At which pressure does the density of TaSe3 (P2_1/m) reach 8.22 g/cm³, within 0.02 g/cm³? This is answered by calculations with PBEsol in the unnamed plane-wave code. We can perform runs at 0, 0.3, 0.7 and 1.5 GPa, but at no other settings.

The first run, at 0 GPa, gives 8.06 g/cm³. So far the result is too low. It is known that pressure raises the density. The search therefore continues with 0.3 GPa, and the calculation returns 8.14 g/cm³. From the last two results a linear estimate of 0.60 GPa follows. The nearest available setting to this is 0.7 GPa, which gives 8.23 g/cm³. The deviation from the target is now within the tolerance. The search therefore ends after three runs.